Among 9 films that contain palladium, a crystal with a density of states near the Fermi level of 0.221 states/eV per atom is sought, within a tolerance of 0.010 states/eV per atom. Each candidate is calculated in turn, with r2SCAN in the unnamed code. The table below lists the mean nearest-neighbour distance of the candidates, taken from previous calculations.

| candidate | crystal structure | film | mean nearest-neighbour distance (Å) |
|---|---|---|---|
| Co3Pd2PtSeO5(100) | – | 13 Å, Se at the surface | 1.94 |
| Ta2Ni5Pd5Si5Ge3(100) | – | 8 Å, Ta at the surface | 2.36 |
| NiPd2IrGe2(010) | P2_1/m | 5.7 Å | 2.41 |
| Ni2Pd4Si3(010) | Amm2 | 15.9 Å | 2.35 |
| Ti3CoPd2Ge3(010) | Amm2 | 22.9 Å | 2.48 |
| Co2PdSi6(10-10) | P-3m1 | 13.1 Å | 2.28 |
| TiPdSi2(010) | Pmc2_1 | 14.3 Å | 2.43 |
| PdPtSiGe(010) | Pmc2_1 | 6.1 Å | 2.42 |
| Pd2SiGe(010) | Pmc2_1 | 12.3 Å | 2.44 |

Among films that contain palladium, a larger mean nearest-neighbour distance has in earlier results mostly gone with a higher density of states near the Fermi level, and the selection is made accordingly. First, TiPdSi2(010) was calculated, giving 0.531 states/eV per atom. Too high. Following the rule of thumb, Co3Pd2PtSeO5(100) was chosen next for its smaller mean nearest-neighbour distance of 1.94 Å, and it gave 0.224 states/eV per atom. This identifies the crystal in question, and no further candidates were examined.